# The minimum direct gap of crystals that contain aluminium: selection of a crystal with the wanted value

The search covers 12 crystals that contain aluminium, with a target minimum direct gap of 5.91 eV and a tolerance of 0.08 eV. Calculations are made with WC in PySCF 2.15.1, one candidate at a time. The crystal structures were relaxed with r2SCAN before these calculations.

The candidates are listed with their known mean atomic mass.

| candidate | structure | mean atomic mass (u) |
|---|---|---|
| AlHO2 | Pmn2_1 | 15.0 |
| Al2BAsP2 | P3m1 | 33.6 |
| Al2SbP | R3m | 51.7 |
| Al2InAs3 | P3m1 | 65.6 |
| AlP | wurtzite | 29.0 |
| Al2GaAsP2 | P3m1 | 43.4 |
| GaAlSb2 | P3m1 | 85.1 |
| GaAlP2 | P3m1 | 39.7 |
| Al2SbAs | R3m | 62.7 |
| Al3SbAs2 | P3m1 | 58.8 |
| AlInAsP | Cm | 61.9 |
| Al3InAs4 | P-43m | 61.9 |

Among crystals that contain aluminium, a higher mean atomic mass has mostly been found together with a smaller minimum direct gap in earlier calculations, and the search is guided accordingly. First, AlInAsP is calculated. Its minimum direct gap is 1.00 eV. The result is too low. AlHO2, whose mean atomic mass is lower at 15.0 u, follows and gives 5.87 eV. The search among the crystals ends here, since this one fulfils the condition.